The aim is to find which of 8 crystals with the wurtzite structure has a maximum zone-centre phonon frequency without LO shift of 363.7 cm⁻¹ to within 10.0 cm⁻¹. Candidates are taken one at a time and calculated with PBE+D3 in CP2K. For each candidate, the mean nearest-neighbour distance from earlier calculations is listed here.

```json
[
  {"candidate": "GaSb", "mean nearest-neighbour distance (Å)": 2.6772},
  {"candidate": "AlAs", "mean nearest-neighbour distance (Å)": 2.4672},
  {"candidate": "LiBr", "mean nearest-neighbour distance (Å)": 2.5041},
  {"candidate": "LiF", "mean nearest-neighbour distance (Å)": 1.8666},
  {"candidate": "InSb", "mean nearest-neighbour distance (Å)": 2.8543},
  {"candidate": "InAs", "mean nearest-neighbour distance (Å)": 2.6633},
  {"candidate": "LiCl", "mean nearest-neighbour distance (Å)": 2.3525},
  {"candidate": "InN", "mean nearest-neighbour distance (Å)": 2.1816}
]
```

In crystals with the wurtzite structure, as earlier results show, the maximum zone-centre phonon frequency without LO shift mostly decreases as the mean nearest-neighbour distance becomes larger. This served as our guide in the search.

1. We start with LiF, which gives 545.4 cm⁻¹.
2. Too high, so we move to a larger mean nearest-neighbour distance. The candidate InN has 2.1816 Å and gives 551.9 cm⁻¹.
3. InN did not behave as the rule of thumb predicts, so the mean nearest-neighbour distance is not all that counts. The search continues from here. To bring the value down, we take InAs, which has a larger mean nearest-neighbour distance (2.6633 Å). This gives 208.4 cm⁻¹.
4. The next candidate is chosen with a straight line through the last two results, which meets the target at a mean nearest-neighbour distance of about 2.4455 Å. This is closest to AlAs (2.4672 Å), which gives 358.1 cm⁻¹.

This is the crystal we were looking for, so the search ends here.